### Locating the pressure at which Al2O3 (R-3c) reaches a target minimum direct gap

Using VASP with PBEsol, we locate the pressure at which Al2O3 (R-3c) reaches a minimum direct gap of 6.22 eV to within 0.02 eV. The available settings are limited to 0, 2, 4 and 8 GPa.

Our starting point is 0 GPa, with a result of 6.03 eV. Since the first run starts from the edge of the range and gives too low a value, the search can only move one way. The run with 2 GPa follows and gives 6.13 eV. A straight line through the last two runs reaches the target at about 3.8 GPa. The nearest available setting is 4 GPa, which gives 6.23 eV. The search therefore ends after three runs, since the result falls within the tolerance.